This section identifies a crystal among 10 crystals that contain aluminium whose longitudinal speed of sound equals 6.8 km/s within 0.2 km/s. Each candidate is calculated in turn with MACE-MPA-0 in MACE 0.3.16. For each candidate, the volume per atom is known from earlier calculations, as the following table shows.

```
candidate     structure  volume per atom (Å³)
AlNiWMo           F-43m                 14.07
YSc3AlN5            R3m                 11.54
LaLu2AlO6        Pmn2_1                 13.33
Sc3AlGaN5            Cm                 10.56
AlMoN2             Pmma                  9.59
NbCrAlC          P6_3mc                 12.99
AlIn2AsP2         I-4m2                 25.32
AlIn3As3N          P3m1                 24.08
Nb3Al5             Pmmm                 16.40
MgAlGa3CdSe8        R3m                 23.52
```

The choice of candidates follows a trend seen in earlier results for crystals that contain aluminium. In these, a larger volume per atom usually comes with a lower longitudinal speed of sound.

For AlIn3As3N, the first candidate, the calculation gives 4.4 km/s. The result lies below the target, which points to Nb3Al5 with its smaller volume per atom of 16.40 Å³. It yields 6.9 km/s. This crystal is therefore the one we look for, and the search ends.